Sought: the strain along [001] under uniaxial stress that gives ZrO2 (P4_2/nmc) a mean nearest-neighbour distance of 2.071 Å ± 0.001 Å. Method: PET-OMat-S. Program: UPET 0.3.1. Calculations are available only at -3, -1.5, 0, +1.5 and +3 %.

The search begins at +1.5 % with a result of 2.073 Å. Too high, and with a single point the direction is undetermined. A second run at +3 % yields 2.068 Å. The search ends without a match. Settings +1.5 % and +3 % are neighbours and their results enclose 2.071 Å, yet both fall outside the tolerance. Closest: +1.5 %, 2.073 Å. Interpolated setting for the target: about +2.1 %.